AlGaIn2N4 (P3m1): setting the density by varying the biaxial strain in the (0001) plane

The question is at which biaxial strain in the (0001) plane the density of AlGaIn2N4 (P3m1) reaches 5.995 g/cm³, within 0.008 g/cm³. This is answered by calculations with PBEsol in VASP 6.6.1. Apart from -1, -0.5, 0, +0.5 and +1 %, no settings are accessible to the runs.

At 0 %, a value of 6.034 g/cm³ is obtained. The value so far is too high. Since stretching a crystal usually lowers its density, the next run uses +0.5 %, which gives 5.993 g/cm³.

That lies within the tolerance, and no further runs were needed. If the runs are interpolated, exactly 5.995 g/cm³ corresponds to about +0.476 %.